**Searching crystals that contain bismuth for a target mean nearest-neighbour distance**

In this example we had 15 crystals that contain bismuth and wanted to find one with a mean nearest-neighbour distance of 2.97 Å, within 0.04 Å. We calculated the mean nearest-neighbour distance with PBEsol in GPAW, one candidate at a time.

For every candidate, the mean atomic mass was known in advance. It is given in the table below.

| candidate | structure | mean atomic mass (u) |
|---|---|---|
| Al4BiAs3 | P3m1 | 68 |
| Mg2BiSbN4 | I-4m2 | 54 |
| NaYBi | I4/mmm | 107 |
| In3Bi | Fm-3m | 138 |
| Ba2TaBiO6 | C2/m | 76 |
| AlTlBi2 | P4/mmm | 162 |
| ScGe2BiTe4Se | Cm | 110 |
| LuPtBi | P4/nmm | 193 |
| BiSe | NiAs type | 144 |
| GaIn2Bi3 | C222 | 154 |
| MgPdBi | half-Heusler | 113 |
| NiCu4AgBi2 | Pm | 105 |
| K4CdBi2 | R-3m | 98 |
| Cu2Au2BiSb | I4mm | 142 |
| Sc2AlBi3 | P-6m2 | 124 |

Among crystals that contain bismuth, a higher mean atomic mass had mostly gone together with a larger mean nearest-neighbour distance in earlier results. This pattern helped us decide which candidate to try.

The search started with Mg2BiSbN4. The calculation gave 2.29 Å.

Too low. We moved to a crystal with a higher mean atomic mass and chose Sc2AlBi3, at 124 u. Its result was 2.96 Å.

Since this matched the target of 2.97 Å closely enough, we had found the crystal we wanted.